At which biaxial strain in the (0001) plane does the minimum direct gap of Zn6SeS5 (P3m1) come to 1.50 eV, within 0.01 eV? Calculations with PBEsol in VASP answer this. At present, the runs are limited to -3, -2, -1 and 0 %.

First, at -1 %: 1.53 eV. Too high so far. A single point cannot tell which way the value moves, so another run is made at -3 %, giving 1.45 eV.

A straight line through the last two runs reaches the target at about -1.8 %. The nearest available setting is -2 %, which gives 1.50 eV. This is within the tolerance, so the search ends here.